Finding the biaxial strain in the (11-20) plane that gives HfZnO3 (R3c) a chosen band gap

The question here is at which biaxial strain in the (11-20) plane the band gap of HfZnO3 (R3c) reaches 3.26 eV, to within 0.01 eV. We answer it with PBEsol calculations in SIESTA 5.4.2. Before these calculations, the structures had been relaxed with another method, PBE. Runs were not possible at arbitrary settings. We could use -2, -1, 0, +1 and +2 % and no others.

A first run at −1 % returns 3.50 eV. The value is too high so far. Since one result says nothing about the direction, we try a second setting, −2 %, and obtain 3.54 eV. Since the result moved further from the target, we switch to the other side and run at 0 %, which yields 3.45 eV. Since the last step helped but did not reach the target, we take +1 %, further along, and get 3.36 eV. A linear estimate from the last two runs puts the target at roughly +2.1 %. The nearest setting available is +2 %, and the run there yields 3.26 eV. This meets the target within the tolerance, and the search stops here. All together, five runs were made.